**Which pressure gives the wanted mean nearest-neighbour distance for SrF2 (fluorite)**

The task is to find the pressure at which the mean nearest-neighbour distance of SrF2 (fluorite) reaches 2.4299 Å, within 0.0040 Å. Calculations with LDA in GPAW 26.7.0 answer it. The search is limited to 0, 3, 6 and 12 GPa. Runs cannot be made at any other setting.

First run: at 0 GPa, the value is 2.4554 Å. The value so far is too high. It is known that pressure usually brings the atoms closer together. The next setting is therefore 3 GPa. It gives 2.4288 Å. The target is met. The search ends here, after two runs. Exactly 2.4299 Å would lie at about 2.88 GPa. This follows from interpolation between the runs.